NaH (rock salt): steering its shear modulus with the share of Na replaced by K

For NaH (rock salt), the goal is a shear modulus of 20 GPa, with a tolerance of 1 GPa. The setting to vary is the share of Na replaced by K, and each run is a PBE calculation in GPAW. The available runs cover 0, 25, 50, 75 and 100 % and nothing in between.

At 50 %, the first calculation yields 13 GPa.

To see which way the value moves after a first result that is too low, we add a run at 100 % and obtain 11 GPa.

The value moved away from the target. We turn around and try 25 %, which gives 16 GPa.

The result is closer, but not yet at the target, so we continue to 0 % and get 20 GPa.

The value meets the target of 20 GPa within the tolerance. The search is complete after four runs.